The ionisation energy across films with (100) faces: looking for a given value

This section searches 11 films with (100) faces for one with an ionisation energy of 8.0 eV. A deviation of 0.2 eV is allowed. Each candidate is calculated separately with PBEsol in the unnamed code. Earlier calculations provide the band gap of all candidates. These values are listed below.

```
candidate           crystal structure                     film  band gap (eV)
Mg2ZnCdSe4(100)                 I-42m                   11.8 Å          0.664
In5As4P(100)                      I-4                    4.8 Å          0.328
Mg2Cd2HgTeSe4(100)                 C2                    4.8 Å          1.336
ThSeO(100)                     P4/nmm                    6.0 Å          1.879
TiO2(100)                        Pbcn                    6.8 Å          2.573
SiGeO4(100)                    Pmn2_1                    5.6 Å          2.864
YSc2InN4(100)                   I-4m2                    9.3 Å          0.993
CuBiS2(100)                      Pnma                    6.2 Å          0.712
Bi2SeO2(100)                   I4/mmm                    7.7 Å          1.423
Sc2GaN3(100)                   Cmc2_1                   10.7 Å          1.056
MgZn2Te3(100)                       –  11 Å, Te at the surface          1.930
```

Earlier results for films with (100) faces show a trend. Those with a larger band gap mostly have a higher ionisation energy. We use this to guide the choice.

The first crystal to be calculated is CuBiS2(100). It gives 4.2 eV.

This is too low. The next choice is TiO2(100), which has a larger band gap of 2.573 eV. Its result is 7.8 eV.

The target of 8.0 eV is met within the tolerance. The search over crystals took two runs.